Calculations with PBE in Quantum ESPRESSO 7.5 are carried out at several settings of biaxial strain in the (001) plane in order to determine where the density of Ba2ZrTiO6 (P4/mmm) reaches 5.92 g/cm³, within 0.01 g/cm³. Calculations are available only at the following settings: -1, 0, +1 and +2 %.

A first calculation is carried out at 0 %. It gives 6.01 g/cm³.

The present value is too high. As stretching a crystal usually lowers its density, the appropriate next setting is +1 %. The calculation at this setting gives 5.93 g/cm³.

This value agrees with the target of 5.92 g/cm³ within the tolerance, so no further run is required.